# Search among crystals that contain titanium by volume per atom

Among 15 crystals that contain titanium, the aim is a volume per atom of 27.1 Å³ within 0.4 Å³. Candidates are calculated one after another with PBEsol+D3(BJ) in VASP.

The following table lists the known mean atomic mass of every candidate.

| candidate | mean atomic mass (u) |
|---|---|
| BaTiO3 (P1) | 46.6 |
| HfTi (WC type) | 113.2 |
| BaTiO3 (R3m) | 46.6 |
| TiCo (CsCl type) | 53.4 |
| TiTe2 (P4/mmm) | 101.0 |
| Ti2HC (R-3m) | 27.2 |
| TiSe (P4/nmm) | 63.4 |
| BaTiO3 (Amm2) | 46.6 |
| TiAl3 (I4/mmm) | 32.2 |
| TiPd (CsCl type) | 77.1 |
| BaTiO3 (P4mm) | 46.6 |
| TiB2 (P6/mmm) | 23.2 |
| TiSe (NiAs type) | 63.4 |
| TiNi (CsCl type) | 53.3 |
| TiAl (WC type) | 37.4 |

Since earlier results for crystals that contain titanium show a larger volume per atom mostly where the mean atomic mass is higher, the candidates are chosen with this in mind.

1. For TiAl, the first candidate, the result is 15.5 Å³.
2. Since the result is too low, the next candidate has a higher mean atomic mass. TiTe2, with 101.0 u, gives 27.0 Å³.

That is close enough to 27.1 Å³, so the search stops after two runs.